# Matching a required band gap within crystals of space group P-1

Among 11 crystals of space group P-1, the aim is a band gap of 4.0 eV (tolerance 0.2 eV). Candidates are calculated one by one using LDA in CP2K 2026.2.

For each candidate, the volume per atom is known from earlier calculations and is listed below.

```
candidate  volume per atom (Å³)
As3H5O10                    9.6
Si5Pb                      21.8
CoCuP4                     13.9
P3H5O10                     8.7
Zn2AsO5                    11.8
MnSb2F12                   12.7
Cd3Br4Cl2                  26.3
Na2ZnSnO4                  10.9
YScIn2N4                   12.4
AsP2H5O10                   9.2
NiSb2F12                   11.9
```

Earlier results for crystals of space group P-1 show that a larger volume per atom mostly goes with a smaller band gap, which guides the choice of candidates. For CoCuP4, the first candidate, the band gap comes out as 0.0 eV. The value is too low. Next comes P3H5O10, with a smaller volume per atom of 8.7 Å³, giving 5.7 eV. A linear estimate from the last two results places the target near a volume per atom of 10.3 Å³. The closest remaining candidate, Na2ZnSnO4 at 10.9 Å³, yields 2.0 eV. Linear estimation gives a volume per atom of about 9.7 Å³ for the target. Among the candidates left, As3H5O10 lies nearest at 9.6 Å³, and its result is 3.7 eV. Drawing a straight line through the last two results suggests a volume per atom near 9.4 Å³. The nearest remaining candidate is AsP2H5O10 (9.2 Å³), giving 4.1 eV. After five runs, this crystal is identified as the one sought.